## Adjusting strain along [010] under uniaxial stress to reach a target minimum direct gap for Al3As2P (Cmc2_1)

We sought the strain along [010] under uniaxial stress at which the minimum direct gap of Al3As2P (Cmc2_1) reaches 1.75 eV, within 0.02 eV, using PBEsol calculations in the unnamed code. Runs are available at -1.5, 0, +1.5 and +3 % and at no other settings.

The initial setting of 0 % results in 1.91 eV.
This is too high, and since a single run does not indicate which direction to take, a second run was performed at +1.5 %. It gives 1.76 eV.
As this falls within the tolerance, the search stops, having taken two runs in total.